# Finding the biaxial strain in the (0001) plane that gives W3MoS8 (P-6m2) the mean nearest-neighbour distance we want

Our goal here is a mean nearest-neighbour distance of 2.398 Å for W3MoS8 (P-6m2), within 0.001 Å. We vary the biaxial strain in the (0001) plane and calculate each setting with PBE+D3(BJ) in VASP 6.6.1. We can only run calculations at -1.2, 0, +1.2 and +2.4 %, so those are the settings we have to work with.

The first run, at 0 %, gives 2.405 Å.

Right now we are too high. Here the physics helps: stretching a crystal usually moves its atoms apart. That points us to -1.2 %, which gives 2.398 Å. We now hit 2.398 Å within the tolerance, which finishes the search after two runs.